Target: a minimum direct gap of 1.037 eV, within 0.100 eV, among 8 crystals of space group Cmm2. Each candidate is calculated in turn using mBJ in VASP. All structures were relaxed with PBEsol before these calculations.

Each candidate's mean atomic mass is known in advance:

```
candidate   mean atomic mass (u)
Zr2SiGeO8                     34
SiGePb2O8                     54
NaSn2BiO6                     57
Ga2In2SbP3                    73
Hf2SiGeO8                     49
SiGeSn2O8                     39
HfGe2SnO8                     48
Al2In2SbP3                    62
```

For crystals of space group Cmm2, earlier data link a higher mean atomic mass to a smaller minimum direct gap in most cases, and this steers the selection.

The search starts with Ga2In2SbP3, which gives 0.828 eV.

That is too low. The next candidate has a lower mean atomic mass: Al2In2SbP3 (62 u), which gives 1.051 eV.

Close enough to 1.037 eV, so this crystal is the one looked for.